Finding a target Young's modulus among crystals that contain titanium

Which of 12 crystals that contain titanium has a Young's modulus of 365.52 GPa, within 10.00 GPa? The Young's modulus is calculated with PET-OMAD-S in UPET, one candidate at a time. For each candidate, the volume per atom is known from earlier work. The table collects these results.

```
candidate	volume per atom (Å³)
Zr2Ti2NbN5 (Immm)	10.59
Ba2TiMoO6 (P4/mmm)	12.76
Zr2Hf2TiN5 (I4mm)	11.19
Li2TiCu2S4 (Cm)	17.90
Ti4AlGaC2 (P-3m1)	13.48
Ti4Sb2AsP (P2/m)	18.28
Ti10SiGe5 (Amm2)	15.56
Ti2SiGe (Pmmm)	14.82
TiAlGa (I4_1md)	15.26
TiB (Pnma)	10.40
Ti2AlCu (Pmmm)	14.68
TiAlCu2 (P4mm)	13.41
```

The choice follows a trend seen in earlier results for crystals that contain titanium. Those with a larger volume per atom mostly have a lower Young's modulus. For Ti10SiGe5, the first candidate, the Young's modulus is 180.92 GPa. Too low. The next candidate should have a smaller volume per atom. Zr2Hf2TiN5, at 11.19 Å³, gives 361.31 GPa. With 361.31 GPa, Zr2Hf2TiN5 meets the target. The search ends after two runs.